The task is to find the share of Ge replaced by Zr at which the lattice parameter c of Si3Ge3N8 (R-3m) reaches 13.855 Å, to within 0.070 Å. Calculations with PBEsol in Quantum ESPRESSO are used to answer it. For this study, calculations are possible at 0, 33.3, 66.7 and 100 % and at no other setting.

The initial run was made at 66.7 % and gave 14.573 Å.

The value is above the target. With only one point the direction is unknown, so we tried 0 %, which gives 13.880 Å.

That lies within tolerance, and no further runs are needed.